It was to be determined which of 16 crystals of space group P4/mmm has a density of 4.565 g/cm³ within 0.300 g/cm³. Candidates were calculated one after the other using VASP 6.6.1 at the PBEsol level. The mean atomic mass, already known for each candidate, is listed in the following table.

| candidate | mean atomic mass (u) |
|---|---|
| HfMoC2 | 75 |
| CaPbF4 | 54 |
| LiCdH2 | 30 |
| ZnAlRh2 | 75 |
| AlTlNi6N2 | 61 |
| Mg14MnCuO16 | 22 |
| Al6Cu3PtRu2 | 62 |
| ScVCd2O6 | 42 |
| K2CuBr4 | 66 |
| PdIr | 149 |
| Ba3ZrHf2O9 | 67 |
| SmGd2AlN | 101 |
| MnFe3Co2 | 57 |
| Ba2SrPbO | 117 |
| MgCdS2 | 50 |
| LiScPd2 | 66 |

Since, for crystals of space group P4/mmm, a higher mean atomic mass has mostly been accompanied by a higher density in earlier results, candidates are chosen with this in view.

For CaPbF4, calculated first, the result was 5.902 g/cm³.

A result above the target was obtained, so ScVCd2O6 was selected, having a lower mean atomic mass of 42 u. The calculation gave 5.887 g/cm³.

Since the last result was too high, a candidate with a lower mean atomic mass was taken. For LiCdH2 (30 u), 4.374 g/cm³ was obtained.

This crystal meets the tolerance and is recorded as the result of the search, which required three runs.